Share of Ga replaced by Al required for a target elastic constant C11 in Ga5Sb2As3 (R3m)

This memo describes a search for the share of Ga replaced by Al at which Ga5Sb2As3 (R3m) has an elastic constant C11 of 107.2 GPa, within 0.4 GPa. Each run is a calculation with MACE-MPA-0 in MACE 0.3.16. Runs are possible at 40, 60, 80 and 100 % and at no other setting.

We start at 40 %, which gives 98.2 GPa. The starting setting sat at the edge of what is available, and the value it produced is too low. That leaves only settings on one side. Running 60 % next gives 102.4 GPa. Drawing a straight line through the last two results gives about 83 % for the target. The closest setting that can be run is 80 %. It gives 103.1 GPa. The direction was right, but the step was not large enough. A run further on, at 100 %, gives 106.9 GPa. That result is close enough to 107.2 GPa, and the search stops.

The table below lists every run described above, in the order in which they were carried out.

| share replaced (%) | C11 (GPa) |
|---|---|
| 40 | 98.2 |
| 60 | 102.4 |
| 80 | 103.1 |
| 100 | 106.9 |